Problem: find the biaxial strain in its plane for which the calculated electron affinity of MgCdH4O4 (single layer) lies within 0.01 eV of 1.38 eV. Method: PBE, in CP2K. The atomic positions and cell shapes come from an earlier relaxation with r2SCAN. Only the following settings are available for runs: 0, +1, +2 and +4 %.

Starting at +2 %, we find 1.48 eV. This is too high, and one run cannot tell us which way to go. A second run at 0 % gives 1.38 eV. The value falls within the tolerance, so no further runs are needed. In all, the search took two runs.